The question is which of 12 crystals of two elements has a refractive index at 589 nm with excitons of 2.175, within 0.030. It is answered by calculating the refractive index at 589 nm with excitons of the candidates one by one, with G0W0+BSE in VASP 6.6.1. The structures were not relaxed in these calculations. They had already been relaxed with HSE06+D3. The following table lists the mean atomic mass of each candidate, which is already known.

```
candidate,structure,mean atomic mass (u)
CS2,rutile,25.38
AsCl3,R-3,45.32
GeI3,R-3,113.33
SO2,Aea2,21.35
CO2,rutile,14.67
CO2,Pbcn,14.67
GeBr3,R-3,78.09
HgF,I4/mmm,109.79
SF6,Im-3m,20.86
Se2C,Pbcn,56.65
HgCl2,CdI2 type,90.50
HgCl,I4/mmm,118.02
```

From earlier results it is known that, for crystals of two elements, the refractive index at 589 nm with excitons is mostly higher when the mean atomic mass is higher. This rule, which is limited to crystals of two elements, is followed here. The first candidate is CO2 (Pbcn), for which a refractive index at 589 nm with excitons of 1.412 is obtained. A higher mean atomic mass should bring the value up, so HgF is chosen, with 109.79 u. Its result is 2.187. The crystal that was sought has thus been found.